# Determination of the pressure that gives AlIn2AsP2 (P3m1) a specified minimum direct gap

Calculations with PBE in VASP are used to find the pressure at which the minimum direct gap of AlIn2AsP2 (P3m1) comes to 0.862 eV, to within 0.009 eV. Calculations are available only at 0, 0.5, 1 and 2 GPa.

Initially, a run is made at 0 GPa. It returns 0.818 eV.

A value that is too low at the very edge of the range leaves only one direction open. Accordingly, 0.5 GPa is tried next, with a result of 0.864 eV. This meets the target of 0.862 eV. The search ends at 0.5 GPa, with 0.864 eV, after two runs.